Calculations with GLLB-SC in GPAW were used to find which of 11 crystals of space group Cm has an effective electron mass of 0.267 mₑ, within 0.010 mₑ. We calculated one candidate at a time. The crystal structures had been relaxed beforehand with a different method, PBE. The band gap of each candidate is known from earlier calculations and is listed below.

| candidate | band gap (eV) |
|---|---|
| Cd5Te2Se2S | 1.05 |
| SiGeN2O | 5.59 |
| ScAlGa2O6 | 5.08 |
| Si6Ge5Sn | 0.53 |
| GaAlN2 | 4.38 |
| MgCd2HgTe4 | 1.30 |
| AlGaO3 | 5.56 |
| ZnCd3Se4 | 1.43 |
| AlGa4As5 | 0.97 |
| AlGa3O6 | 4.86 |
| MgBeCd2Te4 | 2.27 |

Among crystals of space group Cm, a larger band gap mostly goes with a larger effective electron mass, according to earlier results. We use this to guide the search. MgCd2HgTe4 was calculated first and gave an effective electron mass of 0.096 mₑ. Since the value was below the target, we chose a crystal with a larger band gap. The choice was AlGa3O6, at 4.86 eV, which gave 0.323 mₑ. A straight line through the last two results puts the target at a band gap of about 3.98 eV. Of the remaining candidates, GaAlN2 comes nearest, at 4.38 eV, and it gave 0.253 mₑ. The search ended without a match. Given the results so far and the rule that guided the search, the wanted crystal should have a band gap between 4.38 eV and 4.86 eV. None of the untried candidates falls within this interval. The closest result was that of GaAlN2, at 0.253 mₑ.